The task is to find the pressure at which VZn3 (Cu3Au type) has a Debye temperature of 429.3 K, within 2.0 K, using PET-OMAD-S calculations in UPET. Runs are possible at 0, 2, 4 and 8 GPa, and at no other settings.

Starting at 0 GPa, the calculation gives 417.1 K.
With the first run at a limit of the range and its value too low, the remaining candidates all lie on one side. Trying 2 GPa next gives 421.9 K.
By a linear estimate from the last two runs, the target lies near 5.1 GPa. The run at 4 GPa, the nearest setting available, gives 428.0 K.
Close enough: the search is complete.

For reference, the following table collects each run from the account above, in the order it was done.

| pressure (GPa) | elastic Debye temperature (K) |
|---|---|
| 0 | 417.1 |
| 2 | 421.9 |
| 4 | 428.0 |